For ZrHf3N2 (Amm2), the strain along [001] under uniaxial stress is sought at which the transverse strain equals 0.529 % to within 0.050 %. The calculations employ PET-MAD-S 1.6 and were run in UPET. Only the settings -2.4, -1.2, +1.2 and +2.4 % are open to calculation in the present work.

The initial run was made at -1.2 % and produced 0.241 %.

It is established that a crystal that is stretched in one direction usually shrinks across it. Given that the value so far is too low, the next setting to examine is -2.4 %, and its result is 0.501 %. This lies within the tolerance of the target, and the search is concluded after two runs.